### Finding a target formation energy among crystals that contain strontium

Which of 14 crystals that contain strontium has a formation energy of -2.51 eV/atom, within 0.10 eV/atom? The formation energy is calculated with PBEsol in VASP, one candidate at a time. The volume per atom of each candidate is known from earlier calculations:

```
candidate            volume per atom (Å³)
BaSrWMoO6 (P4mm)                     12.8
SrMgCuBi2 (P3m1)                     28.6
Sr2ZrHfO6 (Pmma)                     13.6
SrAlSn (P6_3/mmc)                    27.7
Sr2GaPN4 (P4mm)                      13.2
SrPtSb (P-6m2)                       26.2
SrHfCuO4 (I4mm)                      12.1
Sr2HfTiO6 (I4/m)                     12.6
SrBiSbO6 (P312)                      15.3
SrLi2Nb2O7 (Cmcm)                    11.6
SrCa2Se3 (P-3m1)                     26.8
Sr2HfTiO6 (Fm-3m)                    12.7
Sr4TeO3 (Pm-3m)                      23.2
SrAl2As2 (P6_3/mmc)                  24.4
```

To choose among the candidates, we use what earlier results show for crystals that contain strontium: a larger volume per atom mostly comes with a higher formation energy.

For SrLi2Nb2O7, the first candidate, the result is -2.80 eV/atom.

The value falls short, so the next choice is Sr2GaPN4, with a larger volume per atom of 13.2 Å³. It comes out at -0.61 eV/atom.

Through the last two results a straight line suggests a volume per atom near 11.8 Å³. SrHfCuO4, at 12.1 Å³, is the nearest of the remaining candidates and gives -2.48 eV/atom.

That matches the target -2.51 eV/atom within the tolerance, and the search ends after three runs.